## Tuning the mean nearest-neighbour distance of BaBiO3 (C2/m) by biaxial strain in the (100) plane

For BaBiO3 (C2/m) we search for the biaxial strain in the (100) plane that gives a mean nearest-neighbour distance of 2.3005 Å within 0.0010 Å. Each run is a PBE calculation in GPAW 26.7.0. Runs are possible only at 0, +1, +2 and +3 %.

At +1 % the result is 2.2942 Å.
Our last value was too low, and since stretching a crystal usually moves its atoms apart, we know where to look next. The run at +3 % gives 2.3079 Å.
Fitting a straight line to the last two runs gives an estimate of about +1.9 %. We take +2 %, as close as we can get, and obtain 2.3007 Å.
That is within the tolerance, so the search ends here.